The task is to pick, from 8 tin-doped crystals that contain phosphorus, one with a change in volume per atom of 2.5 %, allowing 0.2 % either way. The change in volume per atom of each candidate is calculated with HSE06 in the unnamed code, one at a time. We begin with what earlier calculations tell us: the distance to the site's neighbours of every candidate, shown in the table below.

| candidate | crystal structure | defect | mean distance to neighbours (Å) |
|---|---|---|---|
| Zn2PN3 | Cmc2_1 | Sn-doped, cell of 36 atoms | 2.00 |
| Ti2SbP | P6_3/mmc | Sn-doped, cell of 32 atoms | 2.83 |
| Sc2BiP | P6_3/mmc | Sn-doped, cell of 32 atoms | 3.00 |
| Na2Ge3P3 | C2/m | Sn-doped, cell of 48 atoms | 2.72 |
| CuPN2 | I-42d | Sn-doped, cell of 40 atoms | 1.99 |
| BP | wurtzite | Sn-doped, cell of 72 atoms | 2.33 |
| Na3InP2O8 | C2/m | Sn-doped, cell of 56 atoms | 1.93 |
| Sr2ZnBiP | P2_1/m | Sn-doped, cell of 30 atoms | 2.66 |

Our choice was guided by earlier results for tin-doped crystals that contain phosphorus, which show that those with a larger distance to the site's neighbours mostly have a smaller change in volume per atom. We start with Sn-doped CuPN2. Its change in volume per atom is 3.6 %. That is too high. The next candidate should have a larger distance to the site's neighbours, so we choose Sn-doped BP, with 2.33 Å, and obtain 2.5 %. This is the crystal we were looking for, so the search ends here after two runs.